The question here is at which share of Cd replaced by Hg the longitudinal speed of sound of CdTe (zinc blende) reaches 2.96 km/s, within 0.02 km/s. Calculations with PBEsol in VASP are used to answer it. Calculations are available only at the following settings: 0, 25, 50, 75 and 100 %.

The search opens with a run at 100 %, which gives 2.78 km/s. The opening run was placed at the edge of the range of settings. Its result fell short of the target, which leaves only the settings on one side to explore. Moving to 75 % gives 2.86 km/s. Drawing a straight line through the two most recent results, the target lies at roughly 44 %. At the nearest setting, 50 %, the result is 2.95 km/s. Since this agrees with 2.96 km/s within the tolerance, the search is complete after three runs.